## Finding a crystal with a given minimum direct gap among crystals that contain boron

In this exercise, we search 14 crystals that contain boron for one with a minimum direct gap of 1.0 eV, to within 0.1 eV. Each candidate is calculated separately with LDA in Quantum ESPRESSO 7.5. All calculations start from structures relaxed beforehand with rev-vdW-DF2. Before starting, here is the mean atomic mass of every candidate:

```
candidate,structure,mean atomic mass (u)
InB2N3,R-3c,29.7
Al3B3PN5,P3m1,17.9
B2AsN,P-6m2,27.6
AlBCO,P3m1,16.5
AlB2N3,Cmcm,15.1
AlB2N3,R-3c,15.1
Ga2InBN4,P3m1,40.1
BN,Fmm2,12.4
B2SeC,R3m,28.2
BN,P6_3/mmc,12.4
AlBN2,P-62m,16.5
AlB3P2N2,P3m1,18.7
Al3B5N8,Imm2,15.4
AlGa2BN4,P3m1,29.2
```

Among crystals that contain boron, earlier results show the minimum direct gap mostly falling as the mean atomic mass rises: a higher mean atomic mass usually means a smaller minimum direct gap. This guides the search. Our first run is for AlB2N3 (Cmcm), which gives 2.6 eV. The value is too high, so we choose B2SeC, which has a higher mean atomic mass of 28.2 u. The calculation gives 2.8 eV. This goes against the rule of thumb: B2SeC takes us further from the target. Clearly the mean atomic mass is not the only factor, and the search goes on. Since we are above the target, we move to a higher mean atomic mass and try Ga2InBN4, with a mean atomic mass of 40.1 u. This gives 1.0 eV. This is within the tolerance, so this crystal is the one we were looking for.